**Looking through crystals of three elements for a set value of maximum zone-centre phonon frequency without LO shift**

The question: which of 15 crystals of three elements has a maximum zone-centre phonon frequency without LO shift of 598.98 cm⁻¹, within 20.00 cm⁻¹? We calculate the maximum zone-centre phonon frequency without LO shift with PBE in VASP, one candidate at a time. We start from known values. Earlier calculations give the following mean nearest-neighbour distances:

\begin{tabular}{lrr}
\hline
candidate & structure & mean nearest-neighbour distance (Å) \\
\hline
Mg2InAu & Pmm2 & 2.92 \\
Si4PbC5 & R3m & 1.91 \\
TiSnO4 & Pnc2 & 1.93 \\
SiP2O7 & P6\_3/m & 1.56 \\
NbAlC2 & P6\_3mc & 2.01 \\
LaNbO4 & P-4m2 & 2.16 \\
Sc3Al2N5 & I4/mmm & 2.12 \\
AuReO4 & I4\_1/a & 1.87 \\
Al3SbP2 & P3m1 & 2.43 \\
Li2LaCd & Heusler & 3.12 \\
ScAlP2 & P3m1 & 2.43 \\
SrCeO3 & P3m1 & 2.31 \\
NbNiSi & half-Heusler & 2.45 \\
AlNi2Ge & Heusler & 2.52 \\
Y2Te2S & P-6m2 & 2.91 \\
\hline
\end{tabular}

Earlier results for crystals of three elements show that those with a larger mean nearest-neighbour distance mostly have a lower maximum zone-centre phonon frequency without LO shift. We use this to guide the choice.

The first candidate, Si4PbC5, comes out at 903.56 cm⁻¹. That is too high, so next we take a crystal with a larger mean nearest-neighbour distance: SrCeO3, whose mean nearest-neighbour distance is 2.31 Å. It gives 496.93 cm⁻¹. Drawing a straight line through the two latest results, we expect the target near a mean nearest-neighbour distance of 2.21 Å. We take LaNbO4 (2.16 Å) and get 609.89 cm⁻¹. That is within the tolerance, so the search is over.